The aim was to identify, among 13 crystals that contain gallium, a crystal whose band gap is 3.453 eV to within 0.100 eV, with each candidate calculated in turn by optB86b-vdW in VASP. Prior to these calculations, all structures were relaxed with r2SCAN.

Each candidate's mean atomic mass, known in advance, is listed below.

| candidate | mean atomic mass (u) |
|---|---|
| ScGaSiGeO7 (P1) | 29.8 |
| NaMgGaO3 (C2/c) | 27.5 |
| Ga3As2P (Cmc2_1) | 65.0 |
| Al4GaIr5 (P4/mmm) | 113.9 |
| GaHO2 (Pmn2_1) | 25.7 |
| GaIn2Cu3O6 (C2/m) | 48.8 |
| Lu2AlGaB8 (Amm2) | 44.4 |
| Al5GaAs6 (P3m1) | 54.5 |
| Ga2In3As5 (Imm2) | 85.9 |
| AlGa2As3 (P3m1) | 65.2 |
| GaIn3Te3Se (Immm) | 109.5 |
| GaCu2Ag4Sn (Amm2) | 93.4 |
| Nb6AlGa (Pm-3) | 81.8 |

For crystals that contain gallium, earlier results indicate that the band gap is mostly smaller where the mean atomic mass is higher. We use this to guide the choice. The first candidate is Al5GaAs6, with a calculated band gap of 1.291 eV. Being too low, this led us to a candidate with a lower mean atomic mass, namely GaHO2 (25.7 u), for which the calculation gives 3.426 eV. With this result, the search has found the crystal it was looking for, after two runs.